The aim was to find, among 10 crystals that contain indium, a crystal with an effective hole mass of 0.65 mₑ within 0.01 mₑ. Calculations used LDA in Quantum ESPRESSO, one candidate after another. The structures used here had been relaxed with PBE.

For each candidate, the minimum direct gap is known from earlier calculations, as shown in the following table.

\begin{tabular}{lrr}
\hline
candidate & structure & minimum direct gap (eV) \\
\hline
AlGaInN3 & P3m1 & 1.76 \\
Y2Sc2InN5 & R3m & 1.15 \\
Mg4NbInO8 & I-4 & 2.55 \\
ScAl2InN4 & P3m1 & 1.60 \\
YScIn2N4 & Fmmm & 1.26 \\
Y2ScInN4 & C2/m & 1.36 \\
AlIn2AsP2 & P3m1 & 0.58 \\
Y2ScInN4 & R3m & 1.44 \\
ScGaInN3 & P3m1 & 1.52 \\
ScInN2 & R-3m & 2.29 \\
\hline
\end{tabular}

Earlier results for crystals that contain indium show that those with a larger minimum direct gap mostly have a larger effective hole mass. We used this to guide the choice. The first calculation, for AlGaInN3, gives 0.70 mₑ. The result exceeds the target. ScAl2InN4, with its smaller minimum direct gap of 1.60 eV, gives 0.73 mₑ. With ScAl2InN4, the value moved away from the target. The minimum direct gap is therefore not all that matters, and we continued the search. To lower the result, we chose Y2ScInN4 (R3m), whose minimum direct gap is smaller (1.44 eV). This gives 0.43 mₑ. A straight line through the last two results puts the target at a minimum direct gap of about 1.56 eV. Of the remaining candidates, ScGaInN3 comes nearest (1.52 eV). It gives 0.65 mₑ. This is the crystal that was sought.